For Ta3V7Ge6 (P-62m), the density should reach 8.90 g/cm³, give or take 0.02 g/cm³. The setting varied is the biaxial strain in the (10-10) plane, and each run uses SevenNet-0 in SevenNet. Runs are available only at the following settings: 0, +1.5, +3 and +4.5 %.

The first calculation is done at 0 % and comes out at 9.34 g/cm³. So far the result is too high. It is known that stretching a crystal usually lowers its density, which points the search toward +1.5 %. That run gives 9.20 g/cm³.

The last two runs, joined by a straight line, give an estimate of about +4.7 %. The next run therefore goes to +4.5 %, the nearest available setting, giving 8.90 g/cm³. This is close enough to 8.90 g/cm³, so no further runs are needed.